At which biaxial strain in the (0001) plane does the density of Bi3SbTe6 (R3m) reach 7.421 g/cm³, within 0.010 g/cm³? Calculations with PBE+D3 in CP2K answer this. Values are available at -2.4, -1.6, -0.8 and 0 %. Other settings have no entries.

The search begins at -0.8 %, with a result of 7.357 g/cm³.

The last value was too low. It is known that stretching a crystal usually lowers its density. The next run therefore uses -1.6 %, and the result is 7.401 g/cm³.

The direction is right, but the step was too small. A run at -2.4 % gives 7.451 g/cm³.

The results for -2.4 % and -1.6 % lie on either side of 7.421 g/cm³. No setting lies between them. Neither result is within the tolerance. The best one is -1.6 %, which gives 7.401 g/cm³. A straight line gives about -1.92 % for the target.